The aim of this series of runs is to find the biaxial strain in the (10-10) plane at which the maximum atomic spin moment of Nb3Co3SiGe2 (P-62m) reaches 0.33 μB, within 0.01 μB. Each run is a PBEsol calculation in VASP 6.6.1. The settings available for runs are -3, -2, -1 and 0 %, and each run uses exactly one of them.

The first run, at 0 %, gives 0.41 μB. The search began at one end of the settings, where the result turned out too high. Only one direction was left open after that, and the following run, at -1 %, gave 0.40 μB.

The last step went in the right direction but not far enough, so the next run is made further on, at -3 %, and gives 0.19 μB. Drawing a straight line through the two most recent results puts the target at about -1.7 %. The closest setting that can be used is -2 %, which gives 0.33 μB. That result lies close enough to the target of 0.33 μB, and no further runs were needed.